Using PBEsol in SIESTA, we searched for the strain along [1-100] under uniaxial stress giving a density of 10.62 g/cm³ for CuBi (NiAs type), to within 0.01 g/cm³. The available runs covered 0, +1.2, +2.4 and +3.6 % and no other settings.

The first run, at 0 %, gave 10.66 g/cm³. The result so far was too high. It is known that stretching a crystal usually lowers its density, so +2.4 % was chosen next and gave 10.58 g/cm³.

A linear estimate from the last two runs put the target near +1.2 %, so we ran at +1.2 %, the closest setting available. It gave 10.62 g/cm³. That result lay close enough to the target of 10.62 g/cm³, so no further runs were made.

The table below lists all runs described above, in the order in which they were made.

| strain (%) | density (g/cm³) |
|---|---|
| 0 | 10.66 |
| 2.4 | 10.58 |
| 1.2 | 10.62 |